## Search among crystals that contain silicon for a given effective hole mass

Out of 13 crystals that contain silicon, I want one whose effective hole mass comes to 1.1 mₑ within 0.1 mₑ. The calculations use PBE in VASP, and I do them for one candidate at a time. I collected the minimum direct gap of the candidates from earlier calculations in the following table.

```
candidate           minimum direct gap (eV)
SiSe2 (P6_222)                          0.8
SrSiGe2S5 (Cm)                          1.2
Si2GeSnO8 (Pm)                          2.0
HfSiGeN4 (Pm)                           2.1
HfSi2SnO8 (Cmmm)                        2.6
TiSi2O6 (C222)                          4.1
Na2AlInSi4O12 (C2)                      4.3
Si9Ge (R3m)                             1.3
ZrSi4GeN8 (R3m)                         1.4
Zr5SiN8 (I-4)                           1.6
SiGePb2C4 (P3m1)                        0.3
K2ZnSiSe4 (I-4)                         2.2
Si2SnC3 (Imm2)                          1.2
```

Among crystals that contain silicon, a larger minimum direct gap has mostly gone with a larger effective hole mass in earlier results, so I chose the next candidate on that basis.

The first calculation, for TiSi2O6, gives an effective hole mass of 2.1 mₑ. Above the target, so next comes HfSi2SnO8, whose minimum direct gap is smaller at 2.6 eV. It gives 1.6 mₑ. That is too high, so the next candidate should have a smaller minimum direct gap. I chose Si2GeSnO8, whose minimum direct gap is 2.0 eV. It gives 1.5 mₑ. The value lies above the target, which points to a smaller minimum direct gap. The next candidate is ZrSi4GeN8, with 1.4 eV, and it yields 0.7 mₑ. A straight line through the last two points gives a target minimum direct gap of roughly 1.7 eV. Among those left, Zr5SiN8 is closest at 1.6 eV, and its result is 1.1 mₑ. This is the crystal I was looking for, so the search ends here.